The search here runs through 13 films that contain nitrogen, looking for an electron affinity of 4.41 eV within 0.10 eV. Each candidate is calculated in turn with LDA, using GPAW 26.7.0. The structures themselves come from an earlier relaxation with PBEsol.

As a starting point, here is the band gap of each candidate from earlier calculations.

| candidate | crystal structure | film | band gap (eV) |
|---|---|---|---|
| Sc2Al3Ga5N10(11-20) | – | 8 Å, Sc at the surface | 2.114 |
| GaN(110) | – | 10 Å, Ga at the surface | 1.690 |
| Y2Al3Ga5N10(11-20) | – | 8 Å, Y at the surface | 1.791 |
| GaAlN2(11-20) | – | 8 Å, Al at the surface | 2.180 |
| Cd3Ge5Pb2N10(11-20) | – | 8 Å, Pb at the surface | 0.503 |
| MgGeN2(11-20) | P3m1 | 9.6 Å | 0.840 |
| B10Sb2P3N5(11-20) | – | 7 Å, Sb at the surface | 0.367 |
| Al5GaN6(10-10) | – | 9 Å, Al at the surface | 2.863 |
| Sc2AlIn3N6(010) | – | 10 Å, N at the surface | 0.415 |
| Ga2InN3(110) | – | 10 Å, In at the surface | 0.195 |
| Ge3N4(0001) | P6_3/m | 7.7 Å | 0.808 |
| ScAlN2(010) | Pmmn | 4.4 Å | 1.414 |
| InN(10-10) | – | 12 Å, In at the surface | 0.281 |

Previous results offer a hint for films that contain nitrogen: where the band gap is larger, the electron affinity is mostly smaller. Starting with Ga2InN3(110), the calculation gives 4.88 eV. Above the target, then. Next in line is Cd3Ge5Pb2N10(11-20), chosen for its larger band gap of 0.503 eV, and it gives 4.45 eV. This is the crystal the search was looking for, found after two runs.